### Biaxial strain in the (0001) plane as a route to a target minimum direct gap in WMoSe4 (P-6m2)

The question is at which biaxial strain in the (0001) plane the minimum direct gap of WMoSe4 (P-6m2) reaches 1.20 eV, within 0.01 eV. Calculations with PBEsol in GPAW answer it. Structural relaxation preceded these calculations and used rev-vdW-DF2. Calculations are available only at -0.8, 0, +0.8 and +1.6 %, so the answer must be chosen from these settings.

In the first run, at 0 %, the value obtained is 1.27 eV. The value is too high so far, and the direction of change is not yet known, so +0.8 % is tried next. The result is 1.20 eV. This agrees with the target of 1.20 eV within the tolerance, so the search ends after two runs.